Solution: the biaxial strain in the (0001) plane needed for a given mean nearest-neighbour distance of Ga6AsP5 (P3m1)

At which biaxial strain in the (0001) plane does the mean nearest-neighbour distance of Ga6AsP5 (P3m1) reach 2.4336 Å, within 0.0010 Å? Calculations with revPBE in SIESTA answer this. The available settings are -1, 0, +1 and +2 %, and no other values can be run.

Starting at 0 %, we obtain 2.4246 Å.

It is known that stretching a crystal usually moves its atoms apart. Since the value so far is too low, this points the search toward +1 %, and that setting gives 2.4306 Å.

The direction was right, the step too short. A run at +2 %, further in the same direction, gives 2.4355 Å.

No setting meets the target. The target of 2.4336 Å falls between the results for +1 % and +2 %, two neighbouring settings, yet both miss it by more than the tolerance. The nearest result comes from +2 %, at 2.4355 Å, and a straight line between the two gives roughly +1.6 %.

Here are all the runs in the sequence in which they were done.

| strain (%) | mean nearest-neighbour distance (Å) |
|---|---|
| 0 | 2.4246 |
| 1 | 2.4306 |
| 2 | 2.4355 |